The aim is to find the biaxial strain in the (001) plane at which the density of V3Mn3Sn2 (Amm2) comes to 8.008 g/cm³, within 0.010 g/cm³, using PBEsol calculations in VASP. The accessible settings are limited to -1.6, -0.8, 0, +0.8 and +1.6 %, and no intermediate values can be run.

At -0.8 %, the first run gives 8.200 g/cm³.

Because stretching a crystal usually lowers its density, a value that is too high indicates which side to search next. The choice is 0 %, giving 8.135 g/cm³.

The last two runs, joined by a straight line, put the target near +1.56 %. +1.6 % is the closest available setting and gives 8.005 g/cm³.

The search is complete, since this value is within the tolerance.

All runs described above are listed below in the order in which they were made.

```
strain (%)  density (g/cm³)
-0.8                  8.200
0                     8.135
1.6                   8.005
```